The task is to find, among 11 crystals that contain cobalt, one with a formation energy of −0.5858 eV/atom ± 0.0200 eV/atom. Candidates are calculated one after another with PET-OMat-S in UPET. The table below summarises the mean nearest-neighbour distance for each candidate, taken from earlier calculations.

| candidate | structure | mean nearest-neighbour distance (Å) |
|---|---|---|
| Fe2Co3Ni2Pt | Pmmm | 2.5009 |
| CoIrSi2 | P2_1 | 2.3710 |
| CoNiRu2Si8 | R3m | 2.3720 |
| CoCu5Sn6 | P-3m1 | 2.6161 |
| MnCoNi5Pt | Pmmm | 2.5176 |
| Mn3ZnGa2Co2N2 | Fmmm | 2.0636 |
| Co2Cu2Ag | R-3m | 2.5111 |
| NbCo2 | P6_3/mmc | 2.4988 |
| Ta4Co4NiRu | P4/mmm | 2.6069 |
| CoPtW2 | Pmm2 | 2.6952 |
| Hf2CoPt3Si4 | C222 | 2.4471 |

For crystals that contain cobalt, earlier results suggest that the mean nearest-neighbour distance and the formation energy mostly rise together. Candidates with a larger mean nearest-neighbour distance are therefore expected to have a higher formation energy.

Candidate 1 is Ta4Co4NiRu, giving −0.1540 eV/atom.

The value is too high. We move to a smaller mean nearest-neighbour distance and take CoIrSi2 (2.3710 Å), which gives −0.5720 eV/atom.

This crystal is the one that was looked for, so the search ends here.